Which of 11 crystals of three elements has a density of 4.4 g/cm³, within 0.3 g/cm³? Candidates are calculated one at a time with PBEsol in VASP. For guidance, the table gives the known mean atomic mass of every candidate.

| candidate | mean atomic mass (u) |
|---|---|
| MgCo6Sn6 (P6/mmm) | 83.86 |
| AlCuS2 (P1) | 38.66 |
| HfV3O8 (Pm) | 38.28 |
| TiNbRh4 (F-43m) | 92.07 |
| Ge2N2O (Cmc2_1) | 37.85 |
| In4Te3S3 (P1) | 93.83 |
| Na3Li2F5 (I4/mmm) | 17.78 |
| Mg3Se2S (P3m1) | 43.82 |
| Cu4AgIr (Pm) | 92.38 |
| Mg3ZnO4 (Pmmm) | 25.29 |
| EuZnSb (P6_3/mmc) | 113.03 |

For crystals of three elements, past results show a higher mean atomic mass usually together with a higher density. Candidates are picked accordingly.

A first calculation on EuZnSb returns 7.7 g/cm³.

The result lies above the target, so the search moves to a lower mean atomic mass. MgCo6Sn6, at 83.86 u, gives 8.9 g/cm³.

Against expectation, MgCo6Sn6 lands further from the target. Clearly mean atomic mass is not the only factor, and the search continues. With the value too high, Ge2N2O comes next for its lower mean atomic mass of 37.85 u, and it gives 4.5 g/cm³.

Close enough to 4.4 g/cm³. This crystal is the one, found after three runs.